For MgSiO3 (R-3), which strain along [0001] under uniaxial stress brings the uniaxial stress to -3.07 GPa, within 0.60 GPa? We calculate it with PET-OMat-S, using UPET 0.3.1. Any run has to use one of -2, -1, +1 and +2 %. Settings in between are not available.

At +1 % the result is 3.15 GPa. So far the result is too high. The physics helps here: more stretching needs more tensile stress. Following that, we run -2 % and obtain -6.51 GPa.

Fit a straight line to the last two results and the target lands at roughly -0.9 %. At -1 %, the nearest setting, we get -3.22 GPa. This is close enough to -3.07 GPa, within the tolerance. The search ends after three runs.

For reference, the table collects all runs from above in the order they were carried out.

| strain (%) | uniaxial stress (GPa) |
|---|---|
| 1 | 3.15 |
| -2 | -6.51 |
| -1 | -3.22 |